# The volume per atom of TiTaRu2 (P4/mmm) as a function of biaxial strain in the (110) plane

This search seeks the biaxial strain in the (110) plane for which TiTaRu2 (P4/mmm) has a volume per atom of 15.458 Å³, with a tolerance of 0.040 Å³. Each run is a PET-MAD-S 1.6 calculation performed in UPET. Calculations are available only at the following settings: -2, -1, 0, +1 and +2 %.

Starting at -1 %, one obtains 15.066 Å³. The result up to this point is too low. Given that stretching a crystal usually gives it more volume, the setting 0 % is examined next. It gives 15.255 Å³.

A linear estimate from the two latest runs gives approximately +1.1 %. The nearest available setting is +1 %, where the result is 15.432 Å³. The result lies within the tolerance, so the search is concluded.